Finding the biaxial strain in the (0001) plane that gives SrRu2O6 (P-31m) the right density

At what biaxial strain in the (0001) plane does SrRu2O6 (P-31m) arrive at a density of 5.41 g/cm³, give or take 0.01 g/cm³? The search below answers this with PET-MAD-S 1.6+D3(BJ) calculations in UPET. Runs are available at -4.5, -3, -1.5 and 0 % and at no other settings.

The first run, at −1.5 %, gives 5.34 g/cm³.

It is known that stretching a crystal usually lowers its density. Since the value found so far is too low, the search shifts accordingly to −4.5 %, where the result is 5.46 g/cm³.

A linear estimate from the last two runs points to roughly −3.3 %, so the next run uses the nearest available setting, −3 %, and yields 5.41 g/cm³.

That is within the tolerance, so the search ends there, after three runs.